# Finding the biaxial strain in its plane at which Ge2TeSe (single layer) reaches a target minimum direct gap

Problem: for Ge2TeSe (single layer), which biaxial strain in its plane brings the minimum direct gap to 0.80 eV within 0.01 eV? Each trial is an LDA calculation in GPAW 26.7.0. Before these calculations, the crystal structures were relaxed with r2SCAN+rVV10. Only the settings 0, +0.5, +1 and +2 % can be used for runs.

At 0 %, the first run gives 0.71 eV. An end setting was used first and its value is too low. Only one side is left to search, and +1 % comes next, with 0.77 eV.

The last step went the right way but not far enough, so the next run is at +2 %, further on. It gives 0.82 eV. Result: no setting found. The neighbours +1 % and +2 % bracket 0.80 eV, both outside the tolerance, and +2 % comes closer, at 0.82 eV. Interpolating linearly, 0.80 eV would be reached at about +1.60 %.